For TaNbAs2P2 (Cm), the density is to be brought to 8.31 g/cm³, within 0.06 g/cm³, by choosing the share of P replaced by Sb. Calculations with PET-OMat-S in UPET 0.3.1 at different settings settle the question. Calculations are available only at 0, 25, 50, 75 and 100 %, so the answer has to be chosen from among these settings.

A first calculation at 100 % yields 8.89 g/cm³.

We started at one end of the available settings, and the value there is too high. Only the settings on the opposite side can help, so the next run uses 50 % and yields 8.30 g/cm³.

That is close enough to the target, and the search is complete after two runs.

Interpolating between the runs, we estimate that a value of exactly 8.31 g/cm³ would lie at about 50.8 %.